Volume per atom of ZrO2 (fluorite) as a function of pressure

The task is to find the pressure at which the volume per atom of ZrO2 (fluorite) reaches 10.63 Å³, within 0.03 Å³. Rigid-ion Morse calculations in LAMMPS provide the answer. The available runs cover 0, 4, 8, 12 and 16 GPa and no settings in between.

The first run, at 0 GPa, gives 11.01 Å³. The current result is too high, and pressure lowers the volume per atom. The search therefore tries 8 GPa next and obtains 10.74 Å³. From the last two runs, a linear estimate gives about 11.3 GPa. The closest setting is 12 GPa, and it gives 10.62 Å³. This is close enough to 10.63 Å³ to meet the tolerance, so no further runs follow.